Which of 14 crystals that contain fluorine has an elastic constant C13 of 22.4 GPa within 2.0 GPa? Candidates are calculated one after the other with SevenNet-0 in SevenNet. Values of volume per atom for each candidate, from earlier calculations, are listed below.

| candidate | structure | volume per atom (Å³) |
|---|---|---|
| Sr2SbF | P4/mmm | 30.038 |
| LuAgF4 | R-3m | 14.723 |
| CuAsF4 | R-3m | 12.518 |
| RbHgCO3F | P-6m2 | 15.909 |
| CsNaBeF4 | P6_3 | 18.657 |
| ScHgF4 | R-3m | 14.729 |
| BaCuOF | P4/nmm | 16.295 |
| BaPbBr2F2 | R-3m | 29.373 |
| K2TiF6 | P-3m1 | 15.612 |
| LiAgF2 | P4/mmm | 13.738 |
| Ag3Br2F | P-3m1 | 21.390 |
| SmYO2F2 | R3m | 14.038 |
| RbTlSnF6 | P3m1 | 18.293 |
| CuBiF4 | R-3m | 14.754 |

Among crystals that contain fluorine, a larger volume per atom has mostly been found together with a lower elastic constant C13 in earlier results. This trend is used to select candidates. First run: BaCuOF, with an elastic constant C13 of 58.5 GPa. The result exceeds the target. The next candidate has a larger volume per atom: Ag3Br2F (21.390 Å³), which gives 43.4 GPa. From a straight line through the two most recent results, the target lies at a volume per atom of about 28.476 Å³. The next run is therefore BaPbBr2F2 (volume per atom 29.373 Å³), giving 22.3 GPa. The target is reached with BaPbBr2F2 (22.3 GPa), after three runs.